Aim of this series: pick out, from 12 crystals of four elements, a crystal with a volume per atom of 16.148 Å³ within 0.500 Å³, calculating one candidate at a time with PBE in CP2K.

Listed below is the mean atomic mass of each candidate, known in advance.

```
candidate	structure	mean atomic mass (u)
Ta2Ge2BiSb	P4mm	139.65
CoRuSi2Ge2	R-3m	60.24
YCu2SiGe	I4mm	63.34
NaLaPb2O6	Amm2	67.23
Sr2ZrSnO6	C2/m	48.12
ScTaPb2O6	P4/mmm	73.63
NbAg2BiO6	R-3	61.36
SrHfBi2Sb4	P4/mmm	146.39
YSc2InN4	I4/mmm	43.71
BaSc2HfO6	R32	50.17
ZrHf2TiSe8	I-42m	93.99
AlCuPbAs2	Pmmm	89.51
```

Previous results for crystals of four elements had shown that the volume per atom was mostly larger where the mean atomic mass was higher. This was used to pick candidates.

The search began with BaSc2HfO6. Result: 13.565 Å³.

The last result was below the target. Next was NaLaPb2O6, chosen for its higher mean atomic mass of 67.23 u, and it gave 15.848 Å³.

The value fell within the tolerance, so the search ended with this crystal.